Let us find the biaxial strain in the (0001) plane at which ZrHf (WC type) reaches a density of 9.907 g/cm³, to within 0.020 g/cm³. We try settings one at a time, calculating each with GPAW 26.7.0 at the PBEsol level. For this exercise, a calculation can be done at -1, 0, +1 and +2 %, but not in between or beyond these values.

Our first try is at 0 %, and it comes out at 10.157 g/cm³. With the result too high, we use a piece of physics: stretching a crystal usually lowers its density. That puts the next setting at +1 %, and the calculation gives 10.033 g/cm³.

A linear estimate from the last two runs puts the target at roughly +2.0 %. The nearest setting we can use is +2 %, which gives 9.913 g/cm³. This is within the tolerance, so the search ends here.